## Selecting a crystal with a prescribed band gap from crystals of space group R3 that contain sulfur

This section searches 11 crystals of space group R3 that contain sulfur for a band gap of 0.21 eV, with a tolerance of 0.05 eV. Each candidate is calculated in turn with PBE using GPAW. The following table gives the known mean atomic mass of every candidate.

```
candidate     mean atomic mass (u)
Y3Au3Se4S2                   103.1
ZrAg2WS6                      68.3
GaIn3S6                       60.7
Ca2ZrHfS6                     54.2
HfAg2WS6                      77.0
NaLiNbPS6                     34.6
TiAg2WS6                      64.0
Pd4SeS7                       60.8
Pd4Se7S                       84.2
Cu6Hg3As4S12                  66.7
Ca2NbAlS6                     39.2
```

For crystals of space group R3 that contain sulfur, earlier results indicate that the mean atomic mass and the band gap mostly move in opposite directions: a higher mean atomic mass tends to accompany a smaller value of band gap. The choice of candidates follows this. For ZrAg2WS6, the first candidate, the calculation gives 0.30 eV. The result lies above the target. The search therefore moves to HfAg2WS6, whose mean atomic mass is higher at 77.0 u, and obtains 0.25 eV. This crystal matches the target 0.21 eV, so the search stops here after two runs.